Question: which of 8 crystals of three elements has a Fermi velocity of 4.6 ×10⁵ m/s, within 0.2 ×10⁵ m/s? The Fermi velocity is calculated with AM05 in SIESTA 5.4.2, one candidate at a time. Before these calculations, all structures had been relaxed with r2SCAN.

The table lists the mean atomic mass of all candidates, known beforehand.

```
candidate          mean atomic mass (u)
AuPd2Sn (Heusler)                   132
MnAg2Sn (Heusler)                    97
NbVC (P3m1)                          52
CoPdO2 (R-3m)                        49
HfMoN2 (P-6m2)                       76
NiPd2Sn (Heusler)                    98
VGaS2 (R-3m)                         46
CuPdO2 (R-3m)                        50
```

For crystals of three elements, mean atomic mass and Fermi velocity mostly rise together: a higher mean atomic mass, a higher Fermi velocity. This guides which candidate comes next.

1. Run 1 is CuPdO2. Its Fermi velocity comes out as 3.1 ×10⁵ m/s.
2. The result is below the target. HfMoN2 has a higher mean atomic mass (76 u) and is tried next. It gives 4.6 ×10⁵ m/s.

Result: HfMoN2, with 4.6 ×10⁵ m/s. This meets the target.